# Finding a crystal with a required minimum direct gap among crystals that contain arsenic

Our question is which of 10 crystals that contain arsenic has a minimum direct gap equal to 0.9 eV, within a tolerance of 0.1 eV. We answer it by calculating one candidate at a time, with LDA (VWN) in FLEUR. All structures had been relaxed beforehand, using PBE.

The table below gives the mean atomic mass of each candidate, which is known in advance.

| candidate | structure | mean atomic mass (u) |
|---|---|---|
| AlInAs2 | P3m1 | 72.91 |
| PbSbAsO6 | P312 | 55.54 |
| GaAl3As4 | P-43m | 56.29 |
| GaAlAs2 | P3m1 | 61.64 |
| AlGa2As3 | Imm2 | 65.20 |
| GaAlAs2 | P-4m2 | 61.64 |
| AlBAs2 | P3m1 | 46.91 |
| Al2SbAs | P3m1 | 62.66 |
| Al2GaAs3 | I-4m2 | 58.08 |
| BAs | zinc blende | 42.87 |

To choose among the candidates, we can draw on earlier results for crystals that contain arsenic. In these, crystals with a higher mean atomic mass mostly have a smaller minimum direct gap. To begin with, we calculate AlInAs2 and find a minimum direct gap of 0.2 eV. Because this is too low, the next run is for Al2SbAs, a crystal with a lower mean atomic mass (62.66 u). It yields 0.1 eV. The result for Al2SbAs has moved away from the target, contrary to the rule of thumb. This shows that the mean atomic mass is not the only factor that matters. We are below the target, so we look for a lower mean atomic mass. The choice falls on PbSbAsO6, with 55.54 u, which gives 2.3 eV. The result exceeds the target. Following the rule of thumb, we move to a higher mean atomic mass and calculate GaAlAs2 (P3m1), whose mean atomic mass is 61.64 u. The result is 0.4 eV. Since the value is too low, the next candidate should have a lower mean atomic mass. We take Al2GaAs3 (58.08 u) and find 0.9 eV. Since the value lies within the tolerance, this is the crystal we set out to find. In total the search required five runs.